## The share of O replaced by N at which ZnSiO3 (Imm2) attains a given gap between filled and empty levels

The task is to find the share of O replaced by N that brings the gap between filled and empty levels of ZnSiO3 (Imm2) to 0.612 eV, within 0.060 eV, with PBEsol calculations in CP2K. All structures used here had previously been relaxed with r2SCAN. Runs could be performed at 0, 5.56, 8.33 and 16.67 % and at no other settings.

The initial run at 8.33 % yields 0.460 eV. With the value too low and only one run so far, a second run at 0 % is needed. It yields 2.469 eV. The results at 0 % and 8.33 % bracket the target. A run at 5.56 %, between the two, gives 0.605 eV. The result meets the target of 0.612 eV within the tolerance, so the search stops here.